## Finding the thickness of a film with (110) faces that gives BeSe (zinc blende) a set minimum direct gap

We sought the thickness of a film with (110) faces at which the minimum direct gap of BeSe (zinc blende) reached 4.025 eV to within 0.060 eV, using PBE calculations in GPAW. Only the settings 3.7, 9.2, 14.6 and 20.1 Å were accessible to the calculations.

The search began at 14.6 Å, with a result of 2.898 eV. The result fell short of the target. To find the direction, a second run followed at 9.2 Å, which gave 2.935 eV. The direction was right but the step too small, so we tried 3.7 Å. This gave 4.036 eV. That result lay close enough to the target of 4.025 eV, so no further runs were made.